Here we go through 10 crystals that contain zirconium, calculating the formation energy of one at a time with SevenNet-0 in SevenNet, until one reaches -2.94 eV/atom within 0.09 eV/atom. The mean atomic mass is already known for every candidate and is listed below.

<table>
<tr><th>candidate</th><th>structure</th><th>mean atomic mass (u)</th></tr>
<tr><td>ZrTiO4</td><td>Pmc2_1</td><td>33.85</td></tr>
<tr><td>ZrTi3O8</td><td>Pmmm</td><td>30.23</td></tr>
<tr><td>ZrTi2N3</td><td>P-3m1</td><td>38.16</td></tr>
<tr><td>LiZr2BiO6</td><td>P4/mmm</td><td>49.44</td></tr>
<tr><td>ZrHfSi2O8</td><td>I-4m2</td><td>37.82</td></tr>
<tr><td>Zr2Pb3S7</td><td>I4/mmm</td><td>85.71</td></tr>
<tr><td>ZrTaSi4</td><td>Amm2</td><td>64.09</td></tr>
<tr><td>Ba4ZrTi2SnO12</td><td>Pmm2</td><td>52.35</td></tr>
<tr><td>Ba2ZrTiO6</td><td>Pmm2</td><td>50.97</td></tr>
<tr><td>Ca2ZrTaO6</td><td>P4/mmm</td><td>44.83</td></tr>
</table>

For crystals that contain zirconium, earlier results suggest that the mean atomic mass and the formation energy tend to rise together. That helps in choosing which candidate to try.

1. Our first choice is ZrTi3O8, with a result of -3.09 eV/atom.
2. This is too low, so we go to a crystal with a higher mean atomic mass: ZrTiO4, whose mean atomic mass is 33.85 u. It gives -3.13 eV/atom.
3. This goes against the rule of thumb, since ZrTiO4 moved away from the target. The mean atomic mass is clearly not the only factor, and the search goes on. Since the value is too low, we move to ZrHfSi2O8, which has a higher mean atomic mass (37.82 u). The result is -3.17 eV/atom.
4. The rule of thumb fails for ZrHfSi2O8, whose result lies further from the target. So the mean atomic mass is only part of the story, and we go on. We need a higher value, so we choose Ca2ZrTaO6 with its higher mean atomic mass of 44.83 u. It gives -2.93 eV/atom.

The search ends here, since this crystal is the one sought.